The task was to find a crystal with a minimum optical phonon frequency of 256.9 cm⁻¹, within 9.0 cm⁻¹, among 10 crystals of two elements. Calculations used rigid-ion Morse in LAMMPS, one crystal after another.

The volume per atom of every candidate was already known from earlier calculations. Here they are.

| candidate | structure | volume per atom (Å³) |
|---|---|---|
| Al2O3 | C2/m | 8.9 |
| MgO | R3m | 12.1 |
| Al2O3 | R3m | 8.8 |
| MgO | P4_2/mnm | 12.6 |
| TiO2 | Pbcn | 10.4 |
| ZrO2 | fluorite | 11.0 |
| TiO2 | P6_222 | 19.2 |
| SnO2 | Pbcn | 11.8 |
| TiO2 | Pbca | 10.8 |
| TiO2 | C222_1 | 23.3 |

Earlier results for crystals of two elements showed a pattern. Those with a larger volume per atom mostly had a lower minimum optical phonon frequency. This guided the choice. We started with ZrO2. It gave 435.8 cm⁻¹. That was too high. So a crystal with a larger volume per atom came next: TiO2 (P6_222), with 19.2 Å³. It gave 25.5 cm⁻¹. The value fell short, so we moved to a smaller volume per atom. SnO2, at 11.8 Å³, gave 160.3 cm⁻¹. The search ended without a match. The results so far and the search rule put the wanted volume per atom between 11.0 Å³ and 11.8 Å³. No untried candidate lay in that range. The closest result was that of SnO2, at 160.3 cm⁻¹.